Search for a target band gap among crystals of two elements

Aim: find which of 11 crystals of two elements reaches a band gap of 1.865 eV, give or take 0.060 eV. Method PBE+D3(BJ), program SIESTA 5.4.2, one crystal at a time. Before these calculations I had relaxed all crystal structures with PBE.

The mean atomic mass is already known for every candidate:

```
candidate,structure,mean atomic mass (u)
Al4C3,R-3m,20.57
Ga2O3,C2/m,37.49
Zn3As2,Ia-3,69.20
B2Te5,I4/m,94.23
Rb2S3,Cmc2_1,53.42
SiC,R3m,20.05
Ga2S3,Cc,47.13
SiO2,P3_221,20.03
ZnS,P6_3mc,48.72
GaN,wurtzite,41.87
ZnS,R3m,48.72
```

My choice follows earlier results for crystals of two elements, in which a higher mean atomic mass mostly came with a smaller band gap.

1. The first crystal I calculate is Al4C3, with a band gap of 1.281 eV.
2. Too low. I switch to a lower mean atomic mass, choosing SiO2 at 20.03 u: 5.703 eV.
3. Too high, so next a crystal with a higher mean atomic mass: SiC, at 20.05 u. It gives 1.848 eV.

That is the one. I stop here.